## Adjustment of share of N replaced by As to meet a density specification for InN (zinc blende)

Question: at which share of N replaced by As does the density of InN (zinc blende) reach 6.031 g/cm³, within 0.070 g/cm³? Calculations with PBE in VASP are used to answer it. Runs are available only at 0, 25, 50, 75 and 100 %.

Starting at 25 % yields 6.303 g/cm³. Since the value is too high and the direction is not yet known, a second run was made at 0 %. It gives 6.638 g/cm³. A straight line through the last two runs reaches the target at about 45 %. The nearest available setting is 50 %, which gives 5.982 g/cm³. The result meets the target (6.031 g/cm³) within tolerance. Search complete.